We want the density of SrPt5 (P6/mmm) to come to 15.4 g/cm³, within 0.3 g/cm³, and ask which share of Pt replaced by Pd achieves this. The answer comes from PBE calculations in VASP 6.6.1. Only the settings 0, 20, 60, 80 and 100 % are open to calculation, and no values in between can be tried.

Starting at 20 %, we find 14.2 g/cm³.

We are below the target, and one run cannot show the way. A second run, at 0 %, gives 15.4 g/cm³. This meets the tolerance, and no further runs are needed.